# The volume per atom of CdHgTeS (R3m) as a function of the pressure

Using the unnamed code with PBEsol, runs at several settings were made to find the pressure at which the volume per atom of CdHgTeS (R3m) is 28.7 Å³, within 0.1 Å³. Only the settings 0, 0.5, 1 and 1.5 GPa were available for the runs.

The first run, at 0 GPa, gives 29.5 Å³. It is known that pressure lowers the volume per atom. As the current value was too high, this pointed towards 1 GPa, and that run returned 29.0 Å³. A straight line through the last two runs reaches the target at about 1.60 GPa, so the next run was made at the nearest available setting, 1.5 GPa, which gives 28.7 Å³. This meets the target of 28.7 Å³ within the tolerance, which brought the search to an end.

To give a complete picture, the runs are set out below in the same order in which they were made.

| pressure (GPa) | volume per atom (Å³) |
|---|---|
| 0 | 29.5 |
| 1 | 29.0 |
| 1.5 | 28.7 |